For Na2PdC2 (P-3m1), we look for the pressure that brings the volume per atom to 16.120 Å³, within 0.200 Å³. Each run uses r2SCAN in GPAW. Here the calculations cover 0, 2.5, 5 and 10 GPa and no other settings.

At 0 GPa, our first calculation gives 17.906 Å³. Right now we are too high. Here the physics helps: pressure lowers the volume per atom. That points us to 2.5 GPa, which gives 16.847 Å³. Fitting a straight line to the last two results, we land at roughly 4.2 GPa. The closest setting is 5 GPa, and there we get 16.053 Å³. This one lands close enough to 16.120 Å³, inside the tolerance, and the search ends.